Identifying, among crystals that contain tungsten, a crystal with a given density

The question is which of 11 crystals that contain tungsten has a density of 9.568 g/cm³, within 0.500 g/cm³. The density is calculated with PBEsol in VASP, one candidate at a time. The table below gives the known mean atomic mass of every candidate.

```
candidate,structure,mean atomic mass (u)
W4Mo3,C2/m,146.2
WSeO6,Pmm2,44.9
TaNb2WC4,Pmm2,74.8
AlCuW2O8,C2/c,48.9
ZrTiWC,P-6m2,83.7
W3Mo5,Cmm2,128.9
TaIr2W,P4/mmm,187.3
NbWAsC,Pmma,90.9
W2Te3O3,Cmmm,99.8
TaW3,Pm-3n,183.1
IrWO5,Amm2,65.2
```

For crystals that contain tungsten, earlier calculations indicate that the density is mostly higher where the mean atomic mass is higher. The search made use of this.

The search begins with IrWO5, which gives 8.290 g/cm³. The value being too low, the search turns to ZrTiWC, which has a higher mean atomic mass (83.7 u). Its calculated value is 9.549 g/cm³. Its result meets the target of 9.568 g/cm³ within the tolerance, which identifies it as the crystal sought.